The task is to find the biaxial strain in the (0001) plane at which Cd2TeSe (R3m) has a strain normal to the plane of -1.732 %, to within 0.200 %. The calculations use PBE+D3(BJ) in CP2K. Only the following settings are available for runs: -2, -1, +1 and +2 %.

At +1 %, the starting point, the result is -0.890 %.

Because a crystal that is stretched in a plane usually gets thinner across it, a result that is too high points toward +2 %. Running at +2 %, we obtain -1.777 %.

This result is close enough to the target of -1.732 %, and we stop here after two runs.